Calculations with PBEsol in Quantum ESPRESSO are used to find the pressure at which the density of LaYO3 (P3m1) equals 6.50 g/cm³ within 0.04 g/cm³. Runs are restricted to 0, 5, 10 and 20 GPa, and the search is confined to these settings.

The first run, at 0 GPa, gives 6.25 g/cm³. It is known that pressure raises the density. Because the current value is too low, the next run used 10 GPa and obtained 6.69 g/cm³. A linear estimate puts the target at roughly 5.7 GPa, so the next run is at 5 GPa, the closest setting. It gives 6.48 g/cm³. Since the result is within the tolerance, the search ends.